Screening of crystals that contain germanium by volume per atom

Sought: a crystal among 13 crystals that contain germanium whose volume per atom is 23.47 Å³, within 0.60 Å³. The volume per atom is obtained with r2SCAN in GPAW 26.7.0, for one candidate at a time. Below, the mean atomic mass, already known for every candidate, is listed.

```
candidate	structure	mean atomic mass (u)
BaSrHfGeO6	F-43m	57.21
Ge3Sn	P3m1	84.15
TiVGe2	R-3m	61.02
Ge2SnC3	P3m1	50.00
HfGeO4	I4_1/a	52.52
Ga4GeSb2Te	Fmm2	90.33
W2Ge	P-31m	146.77
Ge3Pb	Cmcm	106.27
Ge2PbSe3	P-3m1	98.23
GaGe	NiAs type	71.18
Si2Ge5Sn	P-42m	67.25
GeO2	Cc	34.88
Zn2AuGe	F-43m	100.09
```

A trend known from earlier results for crystals that contain germanium was used: a higher mean atomic mass mostly goes with a larger volume per atom.

First, Ga4GeSb2Te is calculated, giving a volume per atom of 27.62 Å³. A crystal with a lower mean atomic mass is required, as the last value is too high. Si2Ge5Sn, whose mean atomic mass is 67.25 u, yields 23.46 Å³. The target 23.47 Å³ is thereby met, so this crystal was taken as the one looked for.